The question here is at which biaxial strain in the (001) plane the density of C (diamond) reaches 3.697 g/cm³, within 0.020 g/cm³. Calculations with PBE+D3(BJ) in CP2K 2026.2 are used to answer it. Only the settings -2.4, -1.2, 0, +1.2 and +2.4 % were available for the runs.

First, 0 % is tried, giving 3.530 g/cm³. It is known that stretching a crystal usually lowers its density. With the present value too low, the next run therefore uses −1.2 %, which yields 3.606 g/cm³. A straight line through the last two runs reaches the target at about −2.6 %. The nearest available setting is −2.4 %, and it gives 3.684 g/cm³. The tolerance is satisfied at this point, which concludes the search.